For CoCl2 (single layer), we seek the biaxial strain in its plane that brings the ionisation energy to 6.284 eV, allowing a deviation of 0.008 eV. The values come from Quantum ESPRESSO calculations with PBE. Calculations are available at 0, +1.2, +2.4 and +3.6 % and at no other settings.

The first run, at +1.2 %, gives 6.342 eV. With only one value, and that one above the target, the direction of the next step is not yet known. A run at 0 % is therefore added, giving 6.284 eV. Here the result agrees with the target of 6.284 eV to within the tolerance, and the search closes after two runs.